The in-plane stress of Cd3Hg2Te3S2 (Cm) as a function of the biaxial strain in the (001) plane

We seek the biaxial strain in the (001) plane at which Cd3Hg2Te3S2 (Cm) has an in-plane stress of 0.9 GPa. A deviation of 0.2 GPa is accepted. The in-plane stress is calculated with Stillinger-Weber, using LAMMPS. Only the settings -3, -1.5, +1.5 and +3 % can be computed. Values between them are not available.

The first run, at +3 %, gives 2.0 GPa.

So far the result is too high. It is known that more stretching needs more tensile stress. The search therefore moves to -1.5 %. The value there is -1.1 GPa.

A straight line through the last two runs reaches the target at about +1.4 %. The nearest available setting is +1.5 %. It gives 1.0 GPa.

This is within the tolerance. No further run is needed.

For reference, the runs are listed below in the order in which they were made.

| strain (%) | in-plane stress (GPa) |
|---|---|
| 3 | 2.0 |
| -1.5 | -1.1 |
| 1.5 | 1.0 |